# Adjusting biaxial strain in the (0001) plane to reach a set maximum zone-centre phonon frequency without LO shift for GaCuO2 (P6_3/mmc)

At which biaxial strain in the (0001) plane does the maximum zone-centre phonon frequency without LO shift of GaCuO2 (P6_3/mmc) come to 721 cm⁻¹, within 1 cm⁻¹? This is determined by calculations with PBE in VASP. Only -0.8, 0, +0.8 and +1.6 % are available as settings for the runs.

Starting at 0 %, the result is 717 cm⁻¹. The value falls short of the target. To establish which way to go, a run at +1.6 % follows. It gives 710 cm⁻¹. By a linear estimate the target lies at about −0.91 %. The nearest setting, −0.8 %, is run next and gives 720 cm⁻¹. This agrees with the target within tolerance, which ends the search.

For reference, the following table gives every run made so far, in chronological order.

```
strain (%)  max. phonon at Γ, no LO shift (cm⁻¹)
0                                            717
1.6                                          710
−0.8                                         720
```